Finding a target effective hole mass among crystals of four elements

Among 11 crystals of four elements, one with an effective hole mass of 1.2 mₑ, within 0.1 mₑ, was sought. Each candidate was calculated in turn with r2SCAN+rVV10 in VASP 6.6.1. Before these calculations, all structures were relaxed with rev-vdW-DF2. Earlier calculations had already given the minimum direct gap for every candidate, as shown in the following table.

```
candidate    structure  minimum direct gap (eV)
WMoSeS3             Pm                      1.7
Ge2Sb2Se2S3       P3m1                      0.3
TaAlPb2O6       P4/mmm                      1.8
WMoTe2Se2        P-6m2                      0.4
SnPbSeS           Amm2                      1.0
BePb4Se4S         I4mm                      1.0
TaSn2SbO6         Amm2                      1.4
Ge2Bi3SbTe8         Pm                      0.6
Sn4TeSe2S           Pm                      0.9
AlGa2B3N6           R3                      2.7
ScGe2SbSe5        P3m1                      0.7
```

Among crystals of four elements, a larger minimum direct gap mostly went with a larger effective hole mass in earlier results, and the search made use of this.

The search started from Ge2Bi3SbTe8, which gave 0.1 mₑ. This was too low, so a crystal with a larger minimum direct gap came next: AlGa2B3N6, with a minimum direct gap of 2.7 eV. It gave 1.1 mₑ. This crystal met the target of 1.2 mₑ and was therefore the one sought.